# Searching among crystals of three elements for a chosen effective electron mass

The aim is to find which of 11 crystals of three elements has an effective electron mass of 0.423 mₑ, within 0.020 mₑ. The effective electron mass is calculated with PBEsol in VASP, one candidate at a time. For each candidate, the band gap has been computed before. The following table lists these values.

| candidate | band gap (eV) |
|---|---|
| Zn3HgTe4 (P3m1) | 0.4 |
| LaNbS4 (C2/c) | 0.3 |
| Cu4ICl3 (P-43m) | 0.6 |
| BaZrO3 (cubic perovskite) | 3.2 |
| GaIn4P5 (I-4) | 0.8 |
| Cs2NaI3 (P-3m1) | 3.6 |
| Ca2Br3Cl (Pm) | 4.5 |
| Al3GaH12 (R-3m) | 1.9 |
| YAsO4 (I4_1/a) | 3.8 |
| BaSO4 (Cmcm) | 5.7 |
| RbCdCl3 (P6_3mc) | 3.5 |

Among crystals of three elements, a larger band gap has mostly gone together with a larger effective electron mass in earlier results, and the search uses this as a guide.

1. Starting with YAsO4, we obtain 0.480 mₑ.
2. The value is above the target. The next candidate therefore has a smaller band gap: BaZrO3, at 3.2 eV, gives 0.475 mₑ.
3. The result lies above the target, so the next choice is Al3GaH12, with a smaller band gap of 1.9 eV. This gives 0.429 mₑ.

This is the crystal the search was looking for, so no further candidates need to be checked.